Target: an elastic constant C33 of 123.0 GPa within 7.0 GPa, among 14 crystals of space group P3m1 that contain phosphorus. Each candidate is calculated in turn with MACE-MPA-0 in MACE. The mean nearest-neighbour distance of each candidate is known from earlier calculations:

```json
[
  {"candidate": "GaIn2AsP2", "mean nearest-neighbour distance (Å)": 2.5035},
  {"candidate": "FeMoBiP", "mean nearest-neighbour distance (Å)": 2.4636},
  {"candidate": "Ga4In4As5P3", "mean nearest-neighbour distance (Å)": 2.5059},
  {"candidate": "Al2PN", "mean nearest-neighbour distance (Å)": 2.0282},
  {"candidate": "ZnPbAsP", "mean nearest-neighbour distance (Å)": 2.5297},
  {"candidate": "Al2InAsP2", "mean nearest-neighbour distance (Å)": 2.4146},
  {"candidate": "Li3Ag3AsP", "mean nearest-neighbour distance (Å)": 2.6166},
  {"candidate": "GaBSbP", "mean nearest-neighbour distance (Å)": 2.1807},
  {"candidate": "Al3SbP2", "mean nearest-neighbour distance (Å)": 2.4169},
  {"candidate": "Ga6As5P", "mean nearest-neighbour distance (Å)": 2.4593},
  {"candidate": "AlGa3PN3", "mean nearest-neighbour distance (Å)": 2.0015},
  {"candidate": "GaIn2As2P", "mean nearest-neighbour distance (Å)": 2.5476},
  {"candidate": "Al2In2Sb2PN", "mean nearest-neighbour distance (Å)": 2.3462},
  {"candidate": "AlInBiP", "mean nearest-neighbour distance (Å)": 2.5871}
]
```

Among crystals of space group P3m1 that contain phosphorus, those with a larger mean nearest-neighbour distance have mostly had a lower elastic constant C33 in earlier results, and the choice of candidates follows this.

1. Starting with Al2InAsP2 gives 146.6 GPa.
2. The result is too high, so GaIn2AsP2 follows, with a larger mean nearest-neighbour distance of 2.5035 Å. It yields 118.2 GPa.

With the result inside the tolerance of the target, this crystal is the one sought. The search took two runs.